### Matching a required volume per atom within a set of crystals that contain boron

This entry documents a search among 13 crystals that contain boron for a volume per atom of 18.07 Å³ (tolerance 0.50 Å³), evaluating candidates individually with PET-OMat-S in UPET.

Listed below is the mean atomic mass of each candidate, which is known beforehand.

```
candidate        structure  mean atomic mass (u)
AlB6Sb7                 Cm                    67
Hf4In2BO             P-3m1                   121
B8SbAsP6              Amm2                    29
AlBSbAs                 Cm                    59
BP               rock salt                    21
OsB2                  Pmmn                    71
YPd3B                Pm-3m                    84
Fe2CoPdB4               Pm                    40
Hf3B2               P4/mbm                   111
CeB3C3                 R3m                    30
Al2CuB6               C2/m                    20
Sc3Al3GaIn4BN12         P3                    38
LiAgGe2B2            P-3m1                    47
```

The search draws on a tendency seen in earlier results for crystals that contain boron, where those with a higher mean atomic mass mostly also have a larger volume per atom.

Al2CuB6 is taken first. Its volume per atom comes out as 8.49 Å³.

Too low, so the search moves to a higher mean atomic mass. YPd3B, with 84 u, gives 16.10 Å³.

On a straight line through the last two points, the target corresponds to a mean atomic mass of approximately 101 u. The nearest remaining crystal, Hf3B2 (111 u), gives 14.62 Å³.

Hf3B2 moved the result away from the target, showing that the mean atomic mass is not all that matters. Since the result is below target, Hf4In2BO is chosen for its higher mean atomic mass of 121 u. It gives 18.24 Å³.

This value lies within the tolerance, which identifies the crystal sought. The search stops after four runs.